I wanted to find the share of I replaced by F at which the mean nearest-neighbour distance of KI (rock salt) reaches 3.53 Å, within 0.04 Å, using PBE+D3(BJ) calculations in SIESTA. I can only run calculations at the following settings: 0, 25, 50, 75 and 100 %.

Starting point: 75 %, result 3.05 Å. With the value too low and only one run done, I chose 100 % as a probe. It gave 2.68 Å. From a straight line through the last two runs I expected the target near 43 %. The run at 50 %, the nearest setting, gave 3.26 Å. The linear estimate from the two latest runs is 27 %. Taking the nearest setting, 25 %, I obtained 3.40 Å. A straight line through the last two runs reaches the target at about 2 %. The nearest available setting is 0 %, which gave 3.50 Å. The result lies within the tolerance of the target, so no further runs are needed.